# Tuning the volume per atom of Li2TaNbO6 (R3) by pressure

Calculations with MACE-MPA-0+D3(BJ) in MACE 0.3.16 were used to locate the pressure at which the volume per atom of Li2TaNbO6 (R3) came to 10.52 Å³, within 0.02 Å³. Only the settings 0, 1.5, 3, 4.5 and 6 GPa were available for the calculations.

We started at 0 GPa and obtained 10.65 Å³.

The result was too high, so the next setting was taken on the side indicated by the relation that pressure lowers the volume per atom. 1.5 GPa was then calculated, giving 10.52 Å³. The target of 10.52 Å³ was thus met within the tolerance, and no further runs were made.